# A crystal with a target ionisation energy among films that contain silicon

The question is which of 13 films that contain silicon has an ionisation energy of 5.895 eV, within 0.100 eV. I calculated the ionisation energy one candidate at a time with PBEsol in VASP.

The table below lists the mean nearest-neighbour distance of every candidate, as known from earlier calculations.

```
candidate       crystal structure                    film  mean nearest-neighbour distance (Å)
Y2Si2O7(110)                 C2/m                  16.1 Å                                1.742
CdSiCS(11-20)                P3m1                   8.3 Å                                2.032
WSiC2(11-20)                  R3m                   6.2 Å                                1.877
ZnSiN2(100)                Pna2_1                   7.9 Å                                1.747
Cu2SiSeS2(010)               Imm2                  22.0 Å                                2.190
Si2SO3(0001)                    –   7 Å, S at the surface                                1.673
Si2GeC(100)                Pmn2_1                   8.5 Å                                1.992
Al2Si2O7(001)                C2/c                  13.2 Å                                1.646
AlInSi2O7(001)                  –  9 Å, In at the surface                                1.670
SiO2(0001)                 P3_221                  12.7 Å                                1.602
Li2SiO3(110)               Cmc2_1                   9.3 Å                                1.702
Sr2Si(110)                   Pnma                   4.3 Å                                3.094
MgSiN2(100)                Pna2_1                  13.2 Å                                1.791
```

Among films that contain silicon, a larger mean nearest-neighbour distance has mostly gone with a lower ionisation energy in earlier results. I relied on that when picking candidates.

The first run, on CdSiCS(11-20), gives 4.667 eV. The value is too low, so Li2SiO3(110) is tried next for its smaller mean nearest-neighbour distance of 1.702 Å. It gives 5.825 eV. So this is the crystal I was looking for.